The aim of this series of runs is to find the biaxial strain in the (11-20) plane at which the minimum direct gap of Zn5CdSeS5 (P3m1) reaches 0.990 eV, within 0.010 eV. Each run is a PBE calculation in VASP. Because runs are possible only at -2, -1, 0, +1 and +2 %, any setting outside this list lies beyond what the data set can address.

At 0 %, the starting point, the calculation yields 1.220 eV. Being too high, this first value calls for a second run to find the direction. At +2 % the result is 0.985 eV. This is within the tolerance of the target, so the search ended here after two runs.